## Screening crystals that contain tantalum by formation energy

We set out to find which of 12 crystals that contain tantalum has a formation energy of −0.58 eV/atom, within 0.05 eV/atom, calculating the formation energy with r2SCAN in the unnamed code for one candidate at a time. The table below lists the volume per atom of the candidates, taken from calculations carried out earlier.

| candidate | volume per atom (Å³) |
|---|---|
| TaW2Mo (Heusler) | 16.246 |
| ZrTaNb2N4 (P-6m2) | 10.936 |
| Ta3WC2 (P3m1) | 13.442 |
| TiTa2NbN4 (R3m) | 10.388 |
| TaSi3C4 (P3m1) | 11.295 |
| ErTaC2 (R-3m) | 12.692 |
| TiTa5C6 (P-3m1) | 10.960 |
| TaNiSi4 (R-3m) | 14.727 |
| Ta3W3C5 (Cm) | 11.351 |
| Ta2NbVC4 (P4/mmm) | 10.710 |
| Ta3Pd (Pm-3n) | 17.224 |
| KLiTa2O6 (R3) | 12.369 |

Since earlier work on crystals that contain tantalum found that a larger volume per atom usually accompanies a higher formation energy, the candidates were chosen with this in mind.

Our starting point was TaNiSi4, for which the calculation gave −0.20 eV/atom. That was higher than wanted, so the search continued with Ta3WC2, which has a smaller volume per atom at 13.442 Å³. Its result was −0.56 eV/atom. That matches the target of −0.58 eV/atom, and the search was complete.